**Tuning the minimum direct gap of Rb2S (antifluorite) through the biaxial strain in the (110) plane**

For Rb2S (antifluorite), where does the minimum direct gap hit 2.370 eV, to within 0.008 eV, as we vary the biaxial strain in the (110) plane? We find out with PBEsol in Elk. We're limited here, because the only settings available for a run are -1.2, 0, +1.2 and +2.4 %.

The first run is at 0 %, and it comes out at 2.438 eV.

Too high, but one run alone doesn't show the direction, so we try +1.2 % next and get 2.372 eV. That is close enough, and with two runs made the search is finished.